Biaxial strain in the (010) plane as a control parameter for the density of Ru2SiGe (P2_1)

The target is a density of 9.397 g/cm³ for Ru2SiGe (P2_1), within 0.020 g/cm³. The corresponding biaxial strain in the (010) plane is located by a sequence of PBEsol calculations in VASP 6.6.1. Runs can be performed at -1.2, 0, +1.2 and +2.4 % and at no other settings.

At +1.2 %, the first calculation yields 9.209 g/cm³.
The current value is too low. It is known that stretching a crystal usually lowers its density. The search therefore moves to 0 %, which yields 9.311 g/cm³.
The straight line through the two most recent results meets the target at roughly -1.0 %. At -1.2 %, the nearest setting that can be used, the calculation gives 9.406 g/cm³.
The result is within the tolerance, so the search is complete after three runs.